The task: find the pressure that gives ZnF2 (rutile) a lattice parameter a of 4.56 Å, within 0.01 Å. We use AM05 in Quantum ESPRESSO. Only the settings 0, 3, 6, 9 and 12 GPa are available for a run, and the search stays within them.

The search begins at 3 GPa, which gives 4.68 Å.

So far the value is too high. We know that pressure usually shortens the lattice parameters. This points to 9 GPa as the next setting, and it yields 4.60 Å.

A linear estimate from the last two runs puts the target near 12.0 GPa. We run the nearest available setting, 12 GPa, and obtain 4.56 Å.

The search ends here, since the result matches 4.56 Å within the tolerance.